### The pressure at which SiO2 (P3_221) reaches a set minimum optical phonon frequency

The minimum optical phonon frequency of SiO2 (P3_221) depends on the pressure. The aim is a value of 149.89 cm⁻¹, within 1.00 cm⁻¹. The runs use r2SCAN in the unnamed code. Calculations are available only at 0, 1.5, 3 and 6 GPa.

The search starts at 1.5 GPa. The result is 137.27 cm⁻¹.

The result is too low. A single run cannot show the direction. The next run is at 6 GPa, and it gives 150.42 cm⁻¹.

The target of 149.89 cm⁻¹ is reached within the tolerance. The search ends after two runs.

The runs interpolate to about 5.82 GPa for a value of exactly 149.89 cm⁻¹.